Which of 12 crystals that contain tantalum has a phonon-limited resistivity at 300 K of 5.69 μΩ cm, within 1.00 μΩ cm? Candidates are calculated one at a time, using PBEsol in the unnamed plane-wave code.

Earlier calculations supply the Drude plasma energy for each candidate. The table below gives them.

```
candidate,Drude plasma energy (eV)
TaVB2 (P-6m2),2.56
TaCo2Ir (P4/mmm),4.53
TaNbW2 (Heusler),8.21
Ta3W (Fm-3m),8.56
TaNb2WC2 (P3m1),4.34
TaNiGe (P6_3mc),2.72
TaRe (P4/nmm),5.11
TaNb2 (I4/mmm),8.33
Ta2Nb3 (R-3m),7.35
TaMo3 (Fm-3m),7.38
TaMo (CsCl type),8.19
ZrTa2NbSi2 (Fmm2),3.98
```

The choice is guided by earlier results for crystals that contain tantalum. There, a higher Drude plasma energy usually means a lower phonon-limited resistivity at 300 K.

The first candidate is TaMo. Its phonon-limited resistivity at 300 K comes out at 4.15 μΩ cm. Too low. TaMo3, with a lower Drude plasma energy of 7.38 eV, comes next. It yields 5.84 μΩ cm. This crystal meets the target of 5.69 μΩ cm. The search stops.